## Selecting from crystals that contain magnesium by formation energy

Here we search 13 crystals that contain magnesium for a formation energy of -2.8663 eV/atom within 0.1000 eV/atom. We run PBEsol calculations in VASP 6.6.1, one candidate after the other. The table below lists the volume per atom of each candidate, taken from earlier calculations.

```json
[
  {"candidate": "Mg2GeSn5O8 (Pm)", "volume per atom (Å³)": 14.9},
  {"candidate": "Mg2CdAsP (Pmm2)", "volume per atom (Å³)": 20.3},
  {"candidate": "MgZn3Te4 (P3m1)", "volume per atom (Å³)": 29.2},
  {"candidate": "MgCdF4 (Cmmm)", "volume per atom (Å³)": 13.1},
  {"candidate": "MgZnCd2Te4 (I-4)", "volume per atom (Å³)": 32.3},
  {"candidate": "Mg4NiAg3Sb4 (P-43m)", "volume per atom (Å³)": 21.3},
  {"candidate": "SrMg2Si2 (P-3m1)", "volume per atom (Å³)": 25.4},
  {"candidate": "Mg3ZnSe4 (Pm-3m)", "volume per atom (Å³)": 19.8},
  {"candidate": "Mg3HgTe2SeS (P3m1)", "volume per atom (Å³)": 29.0},
  {"candidate": "MgZn3Se4 (Cc)", "volume per atom (Å³)": 23.3},
  {"candidate": "MgSiSb2 (P4/mmm)", "volume per atom (Å³)": 22.2},
  {"candidate": "Mg2Cd2TeSe3 (P3m1)", "volume per atom (Å³)": 28.8},
  {"candidate": "MgNb2O6 (P-42_1m)", "volume per atom (Å³)": 11.5}
]
```

Earlier results for crystals that contain magnesium show that those with a larger volume per atom mostly have a higher formation energy. We use this to guide the choice.

The first candidate is MgZn3Te4, and its formation energy comes out as -0.4881 eV/atom.

That is too high, so we turn to a crystal with a smaller volume per atom: MgCdF4, with 13.1 Å³. It gives -2.8278 eV/atom.

This result agrees with -2.8663 eV/atom within the tolerance, and the search ends with this crystal after two runs.